Question: at what biaxial strain in the (010) plane is the density of ZrO2 (P2_1/c) equal to 5.70 g/cm³, within 0.01 g/cm³? Method: PBE calculations with VASP. Only the settings -1.5, -1, -0.5 and 0 % are available for runs.

Start with 0 %: the result is 5.67 g/cm³. So far the result is too low. We know that stretching a crystal usually lowers its density, so we move to -1 % and get 5.74 g/cm³. A linear estimate from the last two runs points to about -0.43 %, so we run at -0.5 %, the closest setting, and get 5.70 g/cm³. This meets the target within the tolerance, and the search ends.